I am looking for a crystal among 16 films with (100) faces whose work function is 5.4 eV, give or take 0.1 eV. Each candidate is calculated separately with PBEsol in VASP 6.6.1. The candidates and their mean nearest-neighbour distances, taken from earlier calculations, are listed below.

<table>
<tr><th>candidate</th><th>crystal structure</th><th>film</th><th>mean nearest-neighbour distance (Å)</th></tr>
<tr><td>Pt2SiGe(100)</td><td>Pmn2_1</td><td>3.6 Å</td><td>2.4329</td></tr>
<tr><td>BaSrBi(100)</td><td>I4/mmm</td><td>5.1 Å</td><td>3.3670</td></tr>
<tr><td>MnP(100)</td><td>Pnma</td><td>10.3 Å</td><td>2.2536</td></tr>
<tr><td>PtRuRe2Si2(100)</td><td>Pmn2_1</td><td>5.9 Å</td><td>2.4065</td></tr>
<tr><td>Zr5HfAgAu2(100)</td><td>Fmm2</td><td>6.9 Å</td><td>2.8337</td></tr>
<tr><td>MnFeCo(100)</td><td>Fmm2</td><td>6.8 Å</td><td>2.3614</td></tr>
<tr><td>Ca2MgZnPd(100)</td><td>Imm2</td><td>4.4 Å</td><td>2.6588</td></tr>
<tr><td>TaW(100)</td><td>–</td><td>11 Å, W at the surface</td><td>2.6890</td></tr>
<tr><td>Ti2GaSeS2(100)</td><td>C2</td><td>14.1 Å</td><td>2.4432</td></tr>
<tr><td>BaAg2As2(100)</td><td>I4/mmm</td><td>9.0 Å</td><td>2.7229</td></tr>
<tr><td>CoReB(100)</td><td>Pnma</td><td>8.3 Å</td><td>2.1227</td></tr>
<tr><td>YCuAs2(100)</td><td>P4/nmm</td><td>7.7 Å</td><td>2.5321</td></tr>
<tr><td>Ca3Au(100)</td><td>Pnma</td><td>7.8 Å</td><td>3.0665</td></tr>
<tr><td>CaSi(100)</td><td>Cmcm</td><td>11.2 Å</td><td>2.7258</td></tr>
<tr><td>Sc2InNiPd(100)</td><td>–</td><td>7 Å, Pd at the surface</td><td>2.6100</td></tr>
<tr><td>TiTaCo2Si2(100)</td><td>Pmn2_1</td><td>7.3 Å</td><td>2.3282</td></tr>
</table>

Earlier results for films with (100) faces show that those with a larger mean nearest-neighbour distance mostly have a smaller work function. This relation guides the choice among the candidates. For BaAg2As2(100), the first candidate, I get 3.5 eV. That is too low, so the next candidate should have a smaller mean nearest-neighbour distance. I chose CoReB(100), whose mean nearest-neighbour distance is 2.1227 Å. It gives 5.4 eV. The result meets the target value 5.4 eV, so this is the crystal I was looking for.